**The pressure needed for a given mean nearest-neighbour distance of HfSiC2 (R3m)**

The aim is a mean nearest-neighbour distance of 1.947 Å for HfSiC2 (R3m), within 0.002 Å, by changing the pressure. Each setting was calculated with PBE, using Quantum ESPRESSO. Since the calculations can only be done at 0, 3, 6 and 9 GPa, the question really comes down to which of these settings gets closest.

The first run, at 0 GPa, gives 1.978 Å. The current result is too high, and pressure usually brings the atoms closer together. Putting those two together, the next setting to try was 6 GPa. It gave 1.956 Å. A linear estimate from the last two runs suggests 8.5 GPa. I ran the nearest available setting, 9 GPa, and got 1.947 Å. Since this is within the tolerance, the search is finished, with three runs in total.